We wanted to find the biaxial strain in its plane at which the mean nearest-neighbour distance of TaWTe4 (single layer) came to 2.758 Å, within 0.001 Å, and answered this with PBE calculations in Quantum ESPRESSO 7.5. Runs could be carried out only at -1.5, 0, +1.5 and +3 %, so the search was restricted to these settings.

We began at 0 % and obtained 2.765 Å.

At this stage the value was too high. It is known that stretching a crystal usually moves its atoms apart. The search therefore continued with -1.5 %, and the result was 2.759 Å. This fell within the tolerance, so the search was complete after two runs.